### How the strain normal to the plane of ZrTiPb2O6 (P4mm) depends on biaxial strain in the (001) plane

We want the biaxial strain in the (001) plane at which ZrTiPb2O6 (P4mm) has a strain normal to the plane of 5.2 %, give or take 0.4 %. I used r2SCAN+rVV10 in the unnamed code to find it. Any run would have to use one of -2.4, -1.2, +1.2 and +2.4 %.

I started at +2.4 %. That gives −3.0 %. Right now the value is too low. Since a crystal that is stretched in a plane usually gets thinner across it, I moved to −1.2 %. The value there is 2.2 %. A straight line through the last two runs reaches the target at about −3.3 %. The nearest available setting is −2.4 %, which gives 5.1 %. That is close enough to the target of 5.2 %, and I stopped there.